## Searching among crystals that contain tin for a target band gap

We have 11 crystals that contain tin and want one with a band gap of 1.8 eV, give or take 0.1 eV. The band gap is obtained from PW91 calculations in GPAW, for one candidate after another. The geometries used here come from an earlier relaxation with r2SCAN.

The candidates and their known mean atomic masses are as follows.

<table>
<tr><th>candidate</th><th>mean atomic mass (u)</th></tr>
<tr><td>Si3GeSn4 (Pmm2)</td><td>79.0</td></tr>
<tr><td>Ge3Sn (P3m1)</td><td>84.1</td></tr>
<tr><td>CdSnO2 (P2_1/m)</td><td>65.8</td></tr>
<tr><td>SnSb (P6/mmm)</td><td>120.2</td></tr>
<tr><td>GeSnTeSe (Cm)</td><td>99.5</td></tr>
<tr><td>Zr3Si4SnS2O14 (Pm)</td><td>33.0</td></tr>
<tr><td>SnO2 (P6_222)</td><td>50.2</td></tr>
<tr><td>ZrHf2SnO8 (I-42m)</td><td>57.9</td></tr>
<tr><td>TiSn2Pb3O9 (Pm)</td><td>70.1</td></tr>
<tr><td>ZrHf2SnSe8 (I-42m)</td><td>99.9</td></tr>
<tr><td>GeSnCO (P3m1)</td><td>54.8</td></tr>
</table>

For crystals that contain tin, previous results suggest that the band gap is mostly smaller where the mean atomic mass is higher. The choice is guided by this.

The first candidate is CdSnO2, with a band gap of 0.6 eV. Too low. The next candidate, Zr3Si4SnS2O14, has a lower mean atomic mass (33.0 u) and gives 1.8 eV. Since the result lies within the tolerance, this is the crystal sought and no further candidates need checking.